Aim of this series: the biaxial strain in the (001) plane giving CaIrO3 (Cmcm) a density of 8.25 g/cm³ within 0.01 g/cm³, found from runs with PBEsol in Quantum ESPRESSO 7.5. Only the settings -0.8, 0, +0.8 and +1.6 % were available for runs.

The first run, at 0 %, gave 8.35 g/cm³. Since the value was too high and stretching a crystal usually lowers its density, the setting was moved to +0.8 %. That run gave 8.25 g/cm³. The search ended here, since the result was inside the tolerance. Total: two runs.